Screening crystals of two elements for a target value of mean nearest-neighbour distance

Which of 14 crystals of two elements has a mean nearest-neighbour distance of 2.5031 Å, within 0.0300 Å? Calculations with PBEsol in CP2K answer this, one candidate at a time. What is known in advance is the mean atomic mass of each candidate, set out below.

| candidate | structure | mean atomic mass (u) |
|---|---|---|
| Rh2P | antifluorite | 78.9 |
| NiSi | Pmmn | 43.4 |
| HfOs2 | P6_3/mmc | 186.3 |
| GeTe | NiAs type | 100.1 |
| LaN | rock salt | 76.5 |
| CoSb2 | P2_1/c | 100.8 |
| TaC | WC type | 96.5 |
| GeO2 | P3_121 | 34.9 |
| VPb3 | Pm-3n | 168.1 |
| LiAg | CsCl type | 57.4 |
| FeNi | R-3m | 57.3 |
| V3Ir | Pm-3n | 86.3 |
| Pt2Ge | P6_3/mmc | 154.3 |
| Zr10Sn7 | P-31m | 102.5 |

Among crystals of two elements, a higher mean atomic mass has mostly gone together with a larger mean nearest-neighbour distance in earlier results. The search makes use of this tendency.

We begin with GeTe, for which the calculation gives 3.0179 Å. This is too high, so a crystal with a lower mean atomic mass comes next: GeO2, whose mean atomic mass is 34.9 u. It gives 1.7700 Å. Taking the last two results as lying on a straight line, one expects the target near a mean atomic mass of 73.2 u. We therefore calculate LaN, whose mean atomic mass of 76.5 u is the closest left, and obtain 2.6411 Å. To bring the result down, a crystal with a lower mean atomic mass is chosen, namely LiAg at 57.4 u, and it yields 2.6940 Å. The result for LiAg departs from the target, against the rule of thumb, which makes clear that the mean atomic mass is not all that counts. The search proceeds nonetheless. As the last result is too high, we move to NiSi, whose mean atomic mass is lower at 43.4 u, and obtain 2.3333 Å. The last two results, read as a straight line, place the target at a mean atomic mass of about 50.0 u. This points to FeNi, the nearest of the remaining candidates at 57.3 u, which gives 2.4854 Å. That agrees with 2.5031 Å within the tolerance, so this crystal is the one we were looking for.